Finding the biaxial strain in its plane that gives CdCl2 (single layer) the wanted electron affinity

My target is an electron affinity of 3.87 eV for CdCl2 (single layer), with a tolerance of 0.01 eV. I vary the biaxial strain in its plane and calculate each setting with PBEsol in ABINIT. I have set up calculations at -1, 0, +1 and +2 % only. Settings between these values are not possible.

My first calculation was at 0 %. The result is 3.93 eV.
The result lies above the target. To find out which way to go, I added a run at -1 %, with a result of 3.87 eV.
This is within the tolerance, so I stopped the search after two runs.